At which biaxial strain in the (0001) plane does the volume per atom of CdGeN2 (P3m1) come to 13.73 Å³, within 0.04 Å³? This is found out here by a series of calculations with LDA, carried out in VASP. For this question, the settings at which runs can be carried out are 0, +1, +2 and +3 %, and no others.

The first run is made at +1 %, and a value of 13.43 Å³ is obtained.

A value that is too low has been obtained. As stretching a crystal usually gives it more volume, the next run is made at +2 %. This run yields 13.61 Å³.

If a straight line is drawn through the last two results, the target is reached at about +2.7 %. The run is made at the nearest available setting, +3 %, and gives 13.80 Å³.

The search ends here without success. Between +2 % and +3 % there is no further setting, and the target of 13.73 Å³ is passed somewhere between their results, yet both lie outside the tolerance. +3 % gives the nearest value, 13.80 Å³. Interpolating linearly, about +2.6 % would be needed.